This section describes a search for the strain along [100] under uniaxial stress that brings the band gap of Ga3B3AsN5 (Cm) to 0.52 eV, within a tolerance of 0.01 eV. All runs used PBEsol in Quantum ESPRESSO. Only the settings 0, +0.8, +1.6 and +2.4 % are accessible in these calculations.

We started at 0 %, which gives 0.56 eV. Because the first run was made at an extreme setting and its value came out too high, the search can move in one direction only. With +0.8 %, the result is 0.51 eV. This is within the tolerance, so the search is complete. By interpolation between the runs, the exact value of 0.52 eV corresponds to about +0.640 %.